For CaY2CrO6 (R-3), we want a volume per atom of 11.59 Å³ (within 0.06 Å³) and ask which pressure gives it. Calculations with PBEsol in VASP were used to find out. The runs were limited to 0, 4, 8 and 12 GPa, so no other settings were available to us.

We started at 0 GPa and got 12.45 Å³.

Our current value is too high. From physics we expect that pressure lowers the volume per atom. Following that, we chose 8 GPa, and it gave 11.71 Å³.

The direction was right but the step too short. At 12 GPa, further along, the result is 11.42 Å³.

Neither 8 GPa nor 12 GPa gets within the tolerance of the target, even though 11.59 Å³ lies between their results and no setting lies between them. The best we have is 8 GPa at 11.71 Å³. Interpolating linearly gives an estimate of about 9.7 GPa.

Below is a table of all the runs mentioned above, kept in the order in which they were run.

| pressure (GPa) | volume per atom (Å³) |
|---|---|
| 0 | 12.45 |
| 8 | 11.71 |
| 12 | 11.42 |